## The surface energy of films that contain selenium and the search for a wanted value

Which of 11 films that contain selenium has a surface energy of 0.84 J/m², within 0.02 J/m²? Calculations with Stillinger-Weber in LAMMPS 22 Jul 2025 answer this, one candidate at a time. The mean nearest-neighbour distance of each candidate is already known from earlier calculations and is listed in the following table.

| candidate | crystal structure | film | mean nearest-neighbour distance (Å) |
|---|---|---|---|
| Cd4HgTe4Se(010) | Imm2 | 11.4 Å | 2.737 |
| Hg2TeSe(11-20) | R3m | 11.2 Å | 2.675 |
| ZnCd2SeS2(100) | Imm2 | 8.1 Å | 2.438 |
| Hg3SeS2(010) | Cm | 6.3 Å | 2.553 |
| Cd2HgSe2S(100) | Imm2 | 8.5 Å | 2.575 |
| Zn4TeSeS2(010) | Cm | 10.1 Å | 2.410 |
| ZnCdSeS(11-20) | R3m | 8.0 Å | 2.437 |
| Hg6Te5Se(010) | Cm | 6.8 Å | 2.732 |
| Zn4CdTe4Se(100) | Imm2 | 8.6 Å | 2.587 |
| ZnCdSe2(11-20) | P3m1 | 6.2 Å | 2.493 |
| Zn2Cd2SeS3(11-20) | R3m | 10.0 Å | 2.427 |

Earlier results for films that contain selenium show that those with a larger mean nearest-neighbour distance mostly have a lower surface energy. This guides the choice among the candidates.

For the first candidate, Hg6Te5Se(010), the surface energy is found to be 0.43 J/m². Being too low, this points towards a smaller mean nearest-neighbour distance. The candidate ZnCdSe2(11-20), with a mean nearest-neighbour distance of 2.493 Å, gives 0.83 J/m². With this value inside the tolerance, the crystal in question has been found.